This section shows how the pressure needed for a density of 6.565 g/cm³ in Sc2Ga2InN5 (R3m) can be found by calculation. We accept a deviation of 0.009 g/cm³ and use PBEsol in VASP 6.6.1. In the present case, a calculation can be run at 0, 1.5, 3 and 6 GPa only.

A first calculation is made at 0 GPa. The result is 6.384 g/cm³.

The current value is too low. From physics we expect the following: pressure raises the density. Following this, we continue with 3 GPa and obtain 6.474 g/cm³.

The last two runs define a straight line, which crosses the target at approximately 6.0 GPa. At the nearest available setting, 6 GPa, we obtain 6.559 g/cm³.

Since this value is close enough to the target of 6.565 g/cm³, the search is complete. It took three runs.